For HfSe2 (CdI2 type), the share of Se replaced by S is sought at which the lattice parameter a amounts to 3.70 Å, with a tolerance of 0.01 Å. Calculations with PBE+D3(BJ) in the unnamed code serve to find it. The settings open to calculation are restricted to 0, 16.7, 50, 83.3 and 100 %.

The search is begun at 100 %, where 3.61 Å is obtained.

A value that is too low was obtained in the first run, which used the end point of the range of settings. The remaining settings all lie on one side of it, and 50 % is taken next. It gives 3.66 Å.

A linear estimate from the last two runs places the target at about 10 %. The run is therefore made at 16.7 %, the nearest available setting, and yields 3.70 Å.

This is within the tolerance, and the search ends.

The runs described above are listed in the table below in the order in which they were carried out.

```
share replaced (%),a (Å)
100,3.61
50,3.66
16.7,3.70
```